Finding the strain along [1-100] under uniaxial stress that gives WS2 (R3m) a chosen minimum direct gap

We look for the strain along [1-100] under uniaxial stress at which the minimum direct gap of WS2 (R3m) reaches 1.74 eV, within 0.01 eV, using rev-vdW-DF2 in VASP 6.6.1. Runs can only be done at -1.2, 0, +1.2 and +2.4 %.

Starting at 0 %, the calculation yields 1.89 eV.

Too high so far. To find the right direction, a second run at -1.2 % is made, giving 1.94 eV.

The last step did not help, so the other side is tried at +1.2 %, giving 1.80 eV.

From a straight line through the two latest results, the target should lie near +2.2 %. The closest setting, +2.4 %, gives 1.73 eV.

This lies within the tolerance of the target, so the search ends after four runs.